At which share of Si replaced by Ge does the bulk modulus of SiC (zinc blende) reach 203.2 GPa, within 2.0 GPa? We answer this with a series of r2SCAN calculations in VASP. Runs were possible at 0, 25, 50, 75 and 100 % and at no other settings, which limits the question to these points.

The search opens with a run at 100 %, which gives 195.3 GPa. With the first run at a limit of the range and its value too low, the search could move in one direction only. It turned next to 75 %, and the result was 203.7 GPa. After two runs, the setting 75 % gives 203.7 GPa, which meets the target of 203.2 GPa.